To find which of 16 crystals that contain zinc has a formation energy of −0.59 eV/atom within 0.09 eV/atom, calculations with PBEsol in Quantum ESPRESSO 7.5 were carried out candidate by candidate. For each candidate, the mean nearest-neighbour distance is known from previous calculations and is shown in the table below.

```json
[
  {"candidate": "Ba2Ca2Zn3HgO8", "structure": "P4/mmm", "mean nearest-neighbour distance (Å)": 2.133},
  {"candidate": "ZnGeO3", "structure": "Amm2", "mean nearest-neighbour distance (Å)": 1.805},
  {"candidate": "Hf4Zn3SnO12", "structure": "Im-3", "mean nearest-neighbour distance (Å)": 2.080},
  {"candidate": "MgZn2CoF8", "structure": "P-1", "mean nearest-neighbour distance (Å)": 2.003},
  {"candidate": "MgZn2O3", "structure": "P3m1", "mean nearest-neighbour distance (Å)": 1.968},
  {"candidate": "ZnSiAs2", "structure": "I-42d", "mean nearest-neighbour distance (Å)": 2.387},
  {"candidate": "ZnGeN2", "structure": "P2_1/c", "mean nearest-neighbour distance (Å)": 1.890},
  {"candidate": "ZnSiS3", "structure": "Cc", "mean nearest-neighbour distance (Å)": 2.138},
  {"candidate": "Hf3TiZnAu", "structure": "Cm", "mean nearest-neighbour distance (Å)": 2.823},
  {"candidate": "CaZn5", "structure": "P6/mmm", "mean nearest-neighbour distance (Å)": 2.647},
  {"candidate": "Zn4Te3Se", "structure": "P-4m2", "mean nearest-neighbour distance (Å)": 2.567},
  {"candidate": "ZnCdSe2", "structure": "P3m1", "mean nearest-neighbour distance (Å)": 2.492},
  {"candidate": "ZnAl3GaCdO8", "structure": "R3m", "mean nearest-neighbour distance (Å)": 1.945},
  {"candidate": "NbZn3", "structure": "Cu3Au type", "mean nearest-neighbour distance (Å)": 2.737},
  {"candidate": "Zn2InN", "structure": "R-3m", "mean nearest-neighbour distance (Å)": 2.319},
  {"candidate": "LiZn2Ag", "structure": "Heusler", "mean nearest-neighbour distance (Å)": 2.652}
]
```

The selection was guided by earlier results for crystals that contain zinc, in which a larger mean nearest-neighbour distance is mostly accompanied by a higher formation energy. A value of −0.44 eV/atom was obtained for the first candidate, Zn4Te3Se. As the value exceeded the target, ZnCdSe2, whose mean nearest-neighbour distance is smaller at 2.492 Å, was calculated next and gave −0.58 eV/atom. At −0.58 eV/atom, the result for ZnCdSe2 meets the target, and the search was concluded after two runs.